For SiC (R3m), we search for the strain along [0001] under uniaxial stress that gives a uniaxial stress of -10.52 GPa within 1.00 GPa. The calculations use PBEsol in VASP. The available settings are -2, -1, +1 and +2 %, and no others.

A first calculation at -1 % gives -5.43 GPa.
The value so far is too high. Since more stretching needs more tensile stress, the next run moves to -2 %, which gives -11.01 GPa.
With this value inside the tolerance, no further run is needed.
By interpolation, we estimate that exactly -10.52 GPa lies at about -1.91 %.